### Tuning the mean nearest-neighbour distance of GaCuS2 (I-42d) by biaxial strain in the (110) plane

The target was a mean nearest-neighbour distance of 2.280 Å for GaCuS2 (I-42d), with a tolerance of 0.002 Å, and the setting to find was the biaxial strain in the (110) plane. All runs used r2SCAN in VASP. The set of settings open to calculation was -3.6, -2.4, -1.2 and 0 %, and nothing else.

The starting point was 0 %, and the run there gave 2.294 Å. The result so far was too high, and stretching a crystal usually moves its atoms apart. That pointed to -2.4 % as the next setting, which gave 2.265 Å.

A linear estimate from the previous two points gave about -1.2 %. I ran the nearest available setting, -1.2 %, which gave 2.279 Å. With that run inside the tolerance, the search was complete after three runs.